Question: for which biaxial strain in the (010) plane is the in-plane stress of VReMo2S8 (Imm2) equal to -3.14 GPa, within 0.70 GPa? I settle it with calculations at the r2SCAN+D3(BJ) level in VASP. I can only carry out calculations at -2.4, -1.2, +1.2 and +2.4 % and at no other setting.

The first run, at +1.2 %, gives 3.31 GPa.
-2.4 % is the next setting I try, because the value is too high and more stretching needs more tensile stress. It yields -7.52 GPa.
From the last two points, a straight line gives roughly -0.9 %. The closest setting I can use is -1.2 %, and it gives -3.61 GPa.
That is close enough to the target of -3.14 GPa, and I stop.